The question was which of 11 crystals of four elements would reach an effective hole mass of 1.8 mₑ, to within 0.1 mₑ. To answer it, the effective hole mass was calculated for one candidate after another with PBE, using VASP.

Before the search, the band gap of each candidate was collected from earlier calculations:

| candidate | band gap (eV) |
|---|---|
| YSc3Ga2N6 (Pmm2) | 0.882 |
| SrHfFe2O6 (R3) | 0.905 |
| Zn3Be3Se2S4 (Cm) | 2.855 |
| GeSnBi2O7 (Imma) | 2.602 |
| AlGaInP3 (Cc) | 1.563 |
| Li4TaNb3O12 (R3) | 3.487 |
| AlGaIn4P6 (Pm) | 0.807 |
| Na3YMgSe4 (P-43m) | 2.051 |
| Al2In3As4P (Imm2) | 0.442 |
| Sc3Ga2InN6 (C2) | 1.694 |
| YGaPbO4 (I4mm) | 1.595 |

The choice was guided by earlier results for crystals of four elements, in which a larger band gap was mostly found together with a larger effective hole mass.

1. I started with Na3YMgSe4, which gave 1.3 mₑ.
2. To bring the value up, a candidate with a larger band gap was needed. The choice was GeSnBi2O7, at 2.602 eV, and its result was 1.8 mₑ.

This identified the crystal that had been sought, so no more candidates were checked.